Calculations with PBE in SIESTA 5.4.2 are used to find the pressure at which ReWO6 (P4/mmm) has a change in volume per atom of −3.4 %, to within 0.2 %. At settings other than 3, 6, 9 and 12 GPa, no runs could be done.

At 12 GPa, the first calculation gives −4.3 %.
With the first run at the limit of the range and its value too low, only the settings on the far side were left to try. 9 GPa came next and gave −3.3 %.
This meets the target within the tolerance, which ended the search.
If the runs are interpolated, the setting for exactly −3.4 % is about 9.30 GPa.